We have 13 films that contain nitrogen and want one whose minimum direct gap is 1.18 eV, plus or minus 0.08 eV. One candidate at a time, we calculate it with PBEsol in the unnamed code.

We can start from what earlier calculations tell us, namely the mean nearest-neighbour distance of each candidate:

| candidate | crystal structure | film | mean nearest-neighbour distance (Å) |
|---|---|---|---|
| Zn7Al7P5S7N2(11-20) | – | 13 Å, N at the surface | 2.185 |
| SiGeN2O(001) | P2_1 | 14.4 Å | 1.699 |
| Ga2PN(11-20) | P3m1 | 3.5 Å | 1.943 |
| ScAlIn2N4(010) | – | 8 Å, N at the surface | 1.968 |
| CdCN2(11-20) | R-3m | 5.3 Å | 1.470 |
| Sc2AlInN4(010) | Cm | 4.7 Å | 1.991 |
| Li2SnN2(11-20) | P-3m1 | 6.5 Å | 2.034 |
| ScGa2InN4(11-20) | P3m1 | 8.4 Å | 1.962 |
| In3AsPN(11-20) | P3m1 | 6.0 Å | 2.343 |
| Sc3InN4(11-20) | R-3m | 8.0 Å | 2.138 |
| SrTaNO2(010) | Pmc2_1 | 17.2 Å | 2.043 |
| YScN2(010) | C2/m | 8.3 Å | 2.175 |
| Mg3N2(10-10) | P6_3/mmc | 9.0 Å | 2.048 |

The choice is guided by earlier results for films that contain nitrogen, in which a larger mean nearest-neighbour distance mostly came with a smaller minimum direct gap.

We start with Li2SnN2(11-20), and its minimum direct gap comes out at 0.93 eV.

Since that's too low, we look for a smaller mean nearest-neighbour distance. For ScAlIn2N4(010) the mean nearest-neighbour distance is 1.968 Å, and the result is 1.20 eV.

So this crystal is the match, and the search ends after two runs.